This section determines, by PBE calculations in SIESTA, the biaxial strain in the (0001) plane that brings the density of LiPtF6 (R-3) to 5.17 g/cm³ with a tolerance of 0.01 g/cm³. Calculations can be run only at the following settings: -0.75, 0, +0.75 and +1.5 %.

Starting at +1.5 % yields 5.01 g/cm³. The value so far is too low. Since stretching a crystal usually lowers its density, the next setting lies on the side this indicates, and 0 % gives 5.12 g/cm³. A straight line through the last two runs reaches the target at about -0.68 %. The nearest available setting is -0.75 %, which gives 5.17 g/cm³. This is within tolerance of the target, so the search ends here.

For reference, the runs are summarised below in the sequence in which they were made.

```
strain (%),density (g/cm³)
1.5,5.01
0,5.12
-0.75,5.17
```